**A search of crystals that contain strontium by volume per atom**

The question is which of 14 crystals that contain strontium has a volume per atom of 20.90 Å³, within 0.80 Å³. I calculated the volume per atom for one candidate at a time, with PET-OMat-S in UPET 0.3.1.

This table lists the known mean atomic mass of every candidate.

```
candidate	structure	mean atomic mass (u)
Sr2LaFeO6	R-3	47
SrNbO3	I4/mcm	46
NaSr2LaTi4O12	P-42m	36
SrZrPd2Bi2	R3m	135
Sr3Ca5In2Bi2	Fmm2	93
SrSn2PbO6	P-6m2	63
SrMgTeSe	R3m	80
BaSr2Ti3O9	P4/mmm	40
SrPtGe3	I4mm	100
BaSrMgReO6	F-43m	53
SrNbO3	cubic perovskite	46
BaSrTi2O6	Cm	42
Sr2TeS	R-3m	84
SrZrPd2P2	R3m	76
```

For crystals that contain strontium, earlier results link the two properties. Those with a higher mean atomic mass mostly have a larger volume per atom. I picked candidates on that basis.

The search began with Sr2LaFeO6. That gives 14.39 Å³. This falls short. SrSn2PbO6 has a higher mean atomic mass, 63 u, so I tried it next. It gives 15.76 Å³. The result is below the target. I moved to a crystal with a higher mean atomic mass, SrMgTeSe with 80 u. It comes out at 28.87 Å³. A straight line through the last two results puts the target at a mean atomic mass of about 70 u. SrZrPd2P2 comes nearest among those left, at 76 u. It gives 21.31 Å³. This is the one. The search among the crystals stops here.